The objective was a band gap of 1.47 eV (tolerance 0.01 eV) for Zn2Sn3O8 (P6_3mc), adjusted through the biaxial strain in the (0001) plane. Runs were done in SIESTA 5.4.2 with PBEsol. No runs could be made outside the settings -3, -2, -1 and 0 %.

The search started at 0 %, which gave 1.32 eV.

The search started from an end setting, where the value was found to be too low. This left settings on one side only. -2 % followed and yielded 1.47 eV.

The tolerance was met, and the search ended here.